The question here is at which shear strain between [001] and [110] the minimum direct gap of MgO (rock salt) reaches 5.91 eV, within 0.01 eV. I answered it with MVS calculations in VASP 6.6.1. Before these calculations, all structures were relaxed with r2SCAN. The set of possible settings is 0, +1.5, +3 and +4.5 %, and no others can be run.

The first run, at 0 %, gives 5.98 eV.

A value above the target at the end of the range leaves only one direction open. The run with +1.5 % comes next and gives 5.91 eV. This is within the tolerance. The search is complete.